Using PBE+D3(BJ) in VASP, we look for the biaxial strain in the (0001) plane at which the strain normal to the plane of MoTeSe (P3m1) comes to 0.65 %, with a tolerance of 0.06 %. Only the settings -1.5, -0.75, +0.75 and +1.5 % are open to us for calculations.

The first run, at +0.75 %, gives -0.32 %.

The current value is too low, and a crystal that is stretched in a plane usually gets thinner across it. The next setting is therefore -0.75 %. It returns 0.32 %.

From a linear estimate based on the last two runs, we expect the target near -1.52 %. We run at -1.5 %, the closest available setting, and obtain 0.65 %.

The result falls within the tolerance, so no further run is needed.

The following table summarises each run of this search in the order it takes place.

```
strain (%)  normal strain (%)
0.75                    -0.32
-0.75                    0.32
-1.5                     0.65
```